The ionisation energy was to come to 6.7 eV, within 0.1 eV, for one of 12 films with (110) faces. The candidates were calculated singly with HSE06+D3(BJ) in VASP 6.6.1. Before these calculations, the structures had been relaxed with PBEsol. Earlier calculations had already given the band gap of every candidate. These values are listed below.

```
candidate      crystal structure                     film  band gap (eV)
InSb(110)            zinc blende                   11.5 Å            1.2
SiC(110)             zinc blende         12.3 Å, H-capped            2.7
SrTe(110)              rock salt                   18.7 Å            2.2
CuI(110)             zinc blende                    6.3 Å            2.0
CdGeAs2(110)               I-42d                    6.3 Å            0.9
AlSb(110)            zinc blende                    4.4 Å            2.0
LiCl(110)              rock salt                   14.3 Å            6.4
GaCuSe2(110)               I-42d                    3.9 Å            2.9
ZnS(110)             zinc blende                    5.7 Å            3.4
Zn5Se2S3(110)                  –  10 Å, Se at the surface            3.3
SnC(110)             zinc blende          5.3 Å, H-capped            3.1
LiAsSe2(110)                C2/m                   10.9 Å            0.9
```

The candidates were ordered using earlier results for films with (110) faces: in those, a larger band gap mostly meant a higher ionisation energy.

First, GaCuSe2(110) was calculated: 6.2 eV. The value was below the target. A larger band gap was needed, and ZnS(110), at 3.4 eV, gave 6.7 eV. This crystal met the target within the tolerance, so the search ended here.